## Target band gap in crystals that contain cadmium: a candidate search

The question is which of 12 crystals that contain cadmium has a band gap of 1.21 eV, within 0.05 eV. The band gap is calculated for one candidate at a time with PBE in VASP 6.6.1. The mean atomic mass is already known for every candidate and is listed below.

| candidate | structure | mean atomic mass (u) |
|---|---|---|
| CdPb2Te2Se | P-3m1 | 143.50 |
| Cd2RhW | Heusler | 127.89 |
| Cd3HgSe2S2 | Cm | 94.99 |
| Zr3Cd | Cu3Au type | 96.52 |
| MnCdS2 | R-3m | 57.87 |
| Cd5Te2SeS2 | I-4m2 | 96.03 |
| Al2Cd3Pt3 | Pmm2 | 122.05 |
| ZnCd3Se4 | Pmm2 | 89.81 |
| MnCdTe2 | P-4m2 | 105.64 |
| Cd4PTe2Br | Pmm2 | 101.96 |
| Cd3PbSe4 | Pm-3m | 107.54 |
| Mg3ZnCd2O6 | Cm | 38.26 |

Earlier results for crystals that contain cadmium indicate that those with a higher mean atomic mass mostly have a smaller band gap, and the choice was guided by this. MnCdS2 was calculated first and gives 0.26 eV. To bring the result up, Mg3ZnCd2O6 was tried, having a lower mean atomic mass of 38.26 u. It gives 1.23 eV. With the target of 1.21 eV matched within tolerance, the search ends at this crystal after two runs.